### Screening crystals of space group P4/mmm by formation energy

Task: among 9 crystals of space group P4/mmm, find one with a formation energy of −0.424 eV/atom, within 0.070 eV/atom. I compute one candidate at a time, using SevenNet-l3i5 in SevenNet. I start from the mean nearest-neighbour distances calculated earlier for each candidate.

```
candidate   mean nearest-neighbour distance (Å)
Sc2AlRuO6                                1.9864
Mg4GeSn                                  2.8302
HgCdSe2                                  2.8916
Al2CoAg                                  2.5626
Hf3Ti5N8                                 2.1626
GaAlP2                                   2.5367
RuSnPb2O6                                2.1799
Sr5AlHg4                                 3.4663
Sr3Ti2NbO9                               2.1403
```

Among crystals of space group P4/mmm, a larger mean nearest-neighbour distance has mostly gone with a higher formation energy in earlier results. This guides my choice.

Mg4GeSn comes first. It gives −0.217 eV/atom. That is above the target. Next is Al2CoAg, with a smaller mean nearest-neighbour distance of 2.5626 Å. Result: −0.422 eV/atom. With −0.422 eV/atom, Al2CoAg meets the target. I needed two runs.